## Selection of a crystal with a given maximum zone-centre phonon frequency without LO shift from a set of crystals of four elements

Calculations with PET-OMAD-S in UPET are used to find, among 15 crystals of four elements, a crystal whose maximum zone-centre phonon frequency without LO shift equals 184 cm⁻¹ to within 30 cm⁻¹. Only one candidate is calculated at a time.

The following table lists the mean nearest-neighbour distance of the candidates as determined in earlier calculations.

| candidate | mean nearest-neighbour distance (Å) |
|---|---|
| MgPb4TeSe4 (R3m) | 2.9690 |
| Zr2HfCN2 (P3m1) | 2.2693 |
| Ga3InB2As6 (P3m1) | 2.2816 |
| Si4GeSnP8 (Pm) | 2.2774 |
| Zn2Cd3Se3S2 (Cm) | 2.4230 |
| ScGa3In2N6 (P3m1) | 1.9920 |
| Sr2CdHg4Sn (R-3m) | 3.1437 |
| BaGaSnH (P3m1) | 2.2031 |
| Cu2AgAuSn2 (I4mm) | 2.6769 |
| In6BAs2P5 (I4mm) | 2.4782 |
| Al3Ga3InAs7 (Cm) | 2.4647 |
| HfTa2NbC4 (P2/m) | 2.2267 |
| Sc4ZnAs4S (R3m) | 2.5230 |
| Zn2Be2Te3S (Cm) | 2.3297 |
| Hg4TeSe2S (Amm2) | 2.6182 |

The choice of the next candidate was guided by earlier results for crystals of four elements, according to which the maximum zone-centre phonon frequency without LO shift mostly falls as the mean nearest-neighbour distance rises. The calculation for Zr2HfCN2, chosen as the first candidate, gives 602 cm⁻¹. With the result above the target, Cu2AgAuSn2 is selected next for its larger mean nearest-neighbour distance of 2.6769 Å. This yields 182 cm⁻¹. This is within the tolerance of the target, 184 cm⁻¹, and this crystal is therefore identified as the one sought. The search ended after two runs.